We want the density of AlNiCu2 (R-3m) at 7.252 g/cm³, within 0.007 g/cm³, and need the strain along [0001] under uniaxial stress that gets us there. Method: vdW-DF-cx, program: SIESTA. The available settings are limited to 0, +0.75, +1.5 and +2.25 %, and the answer must be sought among these.

Run 1 at +1.5 % gives 7.240 g/cm³. With the value too low and knowing that stretching a crystal usually lowers its density, we step over to 0 %. That run gives 7.303 g/cm³.

The results at 0 % and +1.5 % fall on either side of the target, so we picked +0.75 % in between: 7.273 g/cm³. So the available settings skip over the target: +0.75 % and +1.5 % are adjacent, their results straddle 7.252 g/cm³, and both are outside the tolerance. Closest is +1.5 % at 7.240 g/cm³. Linear interpolation between them suggests about +1.23 %.